## A search of point defects in crystals that contain yttrium for a given defect formation energy

Which of the 12 point defects in crystals that contain yttrium has a defect formation energy of 6.5 eV? A result within 0.5 eV is accepted, and the defect formation energy is obtained for each candidate separately from r2SCAN+rVV10 calculations in the unnamed plane-wave code.

The following values of the maximum shift of a host atom are available from earlier calculations.

| candidate | crystal structure | defect | max. shift of a host atom (Å) |
|---|---|---|---|
| Y2Mn2O7 | Fd-3m | Y vacancy, cell of 43 atoms | 0.25 |
| YScInN3 | I4mm | Sc vacancy, cell of 29 atoms | 0.36 |
| Y2CS | R-3m | Cu interstitial, cell of 29 atoms | 0.23 |
| Y3Sc4N7 | C2/m | Y vacancy (site 1 of 2), cell of 41 atoms | 0.23 |
| YNbO4 | C2/c | Y vacancy, cell of 23 atoms | 0.37 |
| Y2ScAlO6 | R3 | Y vacancy (site 2 of 2), cell of 39 atoms | 0.34 |
| LaY3O6 | P3m1 | Y vacancy (site 2 of 3), cell of 29 atoms | 0.60 |
| La3YO6 | P3m1 | O vacancy (site 5 of 6), cell of 39 atoms | 0.07 |
| YPtBi | half-Heusler | Pt-on-Y antisite, cell of 24 atoms | 0.09 |
| Y3Sc4InN8 | Pmmm | Y-on-Sc antisite, cell of 32 atoms | 0.08 |
| YTaO4 | P2/c | O vacancy (4-fold site), cell of 23 atoms | 0.10 |
| YIr2Si2 | I4/mmm | Si-on-Ir antisite, cell of 25 atoms | 0.05 |

Among point defects in crystals that contain yttrium, a larger maximum shift of a host atom has mostly been found to go with a higher defect formation energy. The choice of candidates is guided accordingly.

1. For the Sc vacancy in YScInN3, taken first, the defect formation energy comes out as 9.6 eV.
2. This is too high, so a crystal with a smaller maximum shift of a host atom is taken next: the Y vacancy in Y2Mn2O7, whose maximum shift of a host atom is 0.25 Å. It gives 13.7 eV.
3. Against expectation, the Y vacancy in Y2Mn2O7 has taken the search further from the target. Thus the maximum shift of a host atom alone does not decide the outcome, and further candidates must be tried. Since the result exceeds the target, the next candidate should have a smaller maximum shift of a host atom. The Si-on-Ir antisite in YIr2Si2 is chosen (0.05 Å), and 2.7 eV is obtained.
4. A straight line through the last two results puts the target at a maximum shift of a host atom of about 0.12 Å. Of the remaining candidates, the O vacancy in YTaO4 comes nearest (0.10 Å), and it gives 6.5 eV.

For the O vacancy in YTaO4, a value of 6.5 eV is found, which meets the target. The search is therefore complete after four runs.